Finding the biaxial strain in the (11-20) plane that gives AlIn3O6 (R3) a chosen band gap

This entry seeks the biaxial strain in the (11-20) plane at which AlIn3O6 (R3) has a band gap of 1.608 eV. A deviation of 0.005 eV is accepted. The runs use PBE in VASP 6.6.1. Each run must use one of the settings -2.4, -1.6, -0.8 and 0 %.

A first calculation at 0 % yields 1.565 eV. The first setting tried was the outermost one available. The value it produced was too low. Only one direction is left open. The next run uses −1.6 % and returns 1.641 eV. A straight line through the last two runs reaches the target at about −0.91 %. The nearest available setting is −0.8 %. It gives 1.606 eV. This value counts as a match for the target of 1.608 eV. The search ends here.